## Selecting a crystal by volume per atom among crystals that contain selenium

Task: among 11 crystals that contain selenium, find one with a volume per atom of 22.41 Å³ (tolerance 0.40 Å³). Method: rev-vdW-DF2, in Quantum ESPRESSO, one candidate per run.

The table gives the known mean atomic mass of each candidate.

| candidate | structure | mean atomic mass (u) |
|---|---|---|
| In6Sn3Te11Se | Cm | 120.4 |
| PbSe | NiAs type | 143.1 |
| TiSe5 | Cmcm | 73.8 |
| Pd4SnTe5Se5 | P3m1 | 105.1 |
| SnSb2Te2Se2 | R3m | 110.8 |
| Ge2SeS | Pmc2_1 | 64.1 |
| Fe2AsPSe6 | Cm | 69.1 |
| Hf3TaTe6Se2 | P3m1 | 136.7 |
| HfSe2 | CdI2 type | 112.1 |
| Ge2Sn3Se5S5 | P3m1 | 70.4 |
| Fe3Se2S | P4/nmm | 59.6 |

Earlier results for crystals that contain selenium show that those with a higher mean atomic mass mostly have a larger volume per atom. This guides the choice among the candidates. For Pd4SnTe5Se5, the first candidate, the volume per atom is 23.30 Å³. The result exceeds the target. Next: TiSe5, whose mean atomic mass is lower (73.8 u). Result: 24.35 Å³. The result for TiSe5 moved away from the target, against the rule of thumb. So mean atomic mass is not all that counts. The search continues. Since the last result is too high, the next candidate has a lower mean atomic mass: Ge2SeS, at 64.1 u, giving 22.17 Å³. The target is 22.41 Å³, and this crystal meets it. Total: three runs.